# Adjusting biaxial strain in the (0001) plane to reach a given density of states near the Fermi level in NiAs (NiAs type)

The biaxial strain in the (0001) plane that brings the density of states near the Fermi level of NiAs (NiAs type) to 0.601 states/eV per atom ± 0.005 states/eV per atom is sought, using PBEsol in the unnamed plane-wave code. The available settings are limited to -2, -1, 0, +1 and +2 %. No other values can be run.

Run 1 is at 0 %: 0.567 states/eV per atom. The result falls short of the target. A second run at +1 %, to find the direction, gives 0.600 states/eV per atom. The result lies within the tolerance, and no further runs are needed.